## Locating a desired Debye temperature among crystals of space group R-3m that contain sulfur

We screened 8 crystals of space group R-3m that contain sulfur for a Debye temperature of 220 K, within 10 K, by calculating one candidate at a time with r2SCAN in VASP 6.6.1.

The table below gives the known mean atomic mass of each candidate.

\begin{tabular}{lr}
\hline
candidate & mean atomic mass (u) \\
\hline
Cs4TeS & 115 \\
Sn2SeS3 & 69 \\
Cd2SeS & 84 \\
Cs4SeS & 107 \\
Sn2SO3 & 53 \\
MnS & 43 \\
Pb2SeS & 131 \\
LaTlS2 & 102 \\
\hline
\end{tabular}

Earlier results for crystals of space group R-3m that contain sulfur showed that those with a higher mean atomic mass mostly had a lower Debye temperature. This trend guided the choice of candidates. We began with MnS, which gave 429 K. As the result was too high, LaTlS2 followed, with a higher mean atomic mass of 102 u. It gave 213 K. This crystal was accordingly the one sought, and no further candidates were examined after two runs.